**Biaxial strain in the (001) plane needed to reach a target density of states near the Fermi level in Fe (I4/mmm)**

At which biaxial strain in the (001) plane does the density of states near the Fermi level of Fe (I4/mmm) reach 1.37 states/eV per atom, within 0.01 states/eV per atom? This is answered here by calculations with PBE in the unnamed code. Calculations are available only at the following settings: 0, +0.8, +1.6 and +2.4 %.

At +2.4 %, the starting point, the result is 1.43 states/eV per atom. The search began at one boundary of the settings, where the value proved too high. Moving to the only side left, it tries +1.6 % and finds 1.37 states/eV per atom. The value is within the tolerance, which completes the search after two runs.